This section reports on a search for the biaxial strain in the (0001) plane at which WSeS (P-3m1) attains a minimum direct gap of 1.22 eV, with a tolerance of 0.03 eV. All runs use GFN1-xTB in tblite. The runs are restricted to -2, -1, 0, +1 and +2 %, and no other settings are available.

The initial run was made at 0 % and produced 1.06 eV. To determine the direction of change, given that the value is too low, a second run was made at +2 %. It produced 0.77 eV. A linear estimate from the last two results places the target at about -1.1 %. The run was made at -1 %, the closest setting available, and yielded 1.22 eV. This value agrees with the target of 1.22 eV within the tolerance, and the search ends here.

All of the runs discussed in this section are collected below in chronological order.

| strain (%) | minimum direct gap (eV) |
|---|---|
| 0 | 1.06 |
| 2 | 0.77 |
| -1 | 1.22 |